Finding a crystal of the required elastic constant C11 among crystals of space group P-3m1

This search goes through 10 crystals of space group P-3m1 one at a time, calculating the elastic constant C11 with PBE+D3(BJ) in the unnamed code, until one reaches 120.11 GPa within 4.00 GPa.

The volume per atom of each candidate is known from earlier calculations:

| candidate | volume per atom (Å³) |
|---|---|
| TiPtS4 | 18.2 |
| ZrHf3Se8 | 24.3 |
| HfSn3Se8 | 25.4 |
| WMoO4 | 11.5 |
| ZrPt3Se8 | 21.4 |
| GaInSe2 | 26.9 |
| Zr3PtSe8 | 23.3 |
| WSnS4 | 19.6 |
| ZrWS4 | 19.4 |
| Bi3Te2S | 31.2 |

Previous results suggest that, for crystals of space group P-3m1, the elastic constant C11 is mostly lower where the volume per atom is larger. Candidates are picked with this in mind.

The first candidate is HfSn3Se8, and its elastic constant C11 comes out as 96.11 GPa. The value falls short, so we pick ZrHf3Se8, with a smaller volume per atom of 24.3 Å³. Result: 118.80 GPa. This crystal is the one sought, and the search ends.